A value of the biaxial strain in the (001) plane is sought for which V2Zn2O7 (C2/m) has a volume per atom of 12.8 Å³, within 0.1 Å³. The volume per atom is calculated with PET-OMat-S using UPET. Calculations are available only at the settings -4.5, -3, -1.5 and 0 %.

A first calculation is made at -3 %, with the result 12.6 Å³.

The current value being too low, the next setting is taken on the side indicated by the fact that stretching a crystal usually gives it more volume. At 0 %, 13.1 Å³ is found.

On a straight line through the last two results the target lies near -1.8 %. This is approximated by -1.5 %, which gives 12.8 Å³.

The result agrees with the target, 12.8 Å³, to within the tolerance. The search is therefore stopped.